# Biaxial strain in its plane and the electron affinity of MnPbI2Cl2 (single layer)

At which biaxial strain in its plane does the electron affinity of MnPbI2Cl2 (single layer) equal 3.374 eV, within 0.002 eV? The question is answered by revPBE calculations in GPAW 26.7.0 with local orbitals. The crystal structures were relaxed beforehand with PBEsol, a different method from the one used for these values. Results may be obtained at 0, +1.2, +2.4 and +4.8 %, but not at intermediate or other settings.

Starting at +4.8 %, the calculation gives 3.455 eV.

At the limit of the range the value obtained was higher than required. The search therefore moves inward to +1.2 %, for which the calculation gives 3.374 eV. As this is within the tolerance of the target value, no further runs were made. The search required two runs.